# Search among crystals that contain carbon for a specified value of the bulk modulus

The task is to identify which of 13 crystals that contain carbon has a bulk modulus of 196.23 GPa within 10.00 GPa. Candidates are calculated one after another with MACE-MPA-0, using MACE. The candidates are listed below together with their formation energy, taken from earlier calculations.

<table>
<tr><th>candidate</th><th>structure</th><th>formation energy (eV/atom)</th></tr>
<tr><td>Cr8CN3</td><td>C222</td><td>-0.2628</td></tr>
<tr><td>Si11C</td><td>P3m1</td><td>0.1531</td></tr>
<tr><td>CaCd2C3N6</td><td>C2/m</td><td>-0.3417</td></tr>
<tr><td>HfVAlC</td><td>P-6m2</td><td>-0.5618</td></tr>
<tr><td>Si2Ge3Pb2C</td><td>Pmm2</td><td>0.3478</td></tr>
<tr><td>Ti2Mo2CN3</td><td>Imm2</td><td>-0.8207</td></tr>
<tr><td>Ta2Nb3CN4</td><td>P3m1</td><td>-0.8926</td></tr>
<tr><td>Ge7Sn2C3</td><td>P3m1</td><td>0.5049</td></tr>
<tr><td>Si14Ge4SnC</td><td>P1</td><td>0.1031</td></tr>
<tr><td>NbCrSiC</td><td>Pmm2</td><td>-0.0600</td></tr>
<tr><td>B2CS</td><td>I-42d</td><td>-0.1128</td></tr>
<tr><td>TaNb3B3C</td><td>R3m</td><td>-0.5914</td></tr>
<tr><td>Ti8Al2C3N3</td><td>P-3m1</td><td>-1.1732</td></tr>
</table>

Among crystals that contain carbon, earlier results indicate that the bulk modulus is mostly lower where the formation energy is higher. This trend was used in selecting candidates.

1. The search is started with Ge7Sn2C3, which gives 54.64 GPa.
2. With the result below the target, Cr8CN3 is selected next for its lower formation energy of -0.2628 eV/atom. This yields 217.29 GPa.
3. A straight line through the last two results places the target at a formation energy of about -0.1634 eV/atom. Of the remaining candidates, B2CS (-0.1128 eV/atom) comes closest and gives 201.92 GPa.

This is within the tolerance of the target, 196.23 GPa, and this crystal is therefore identified as the one sought. The search ended after three runs.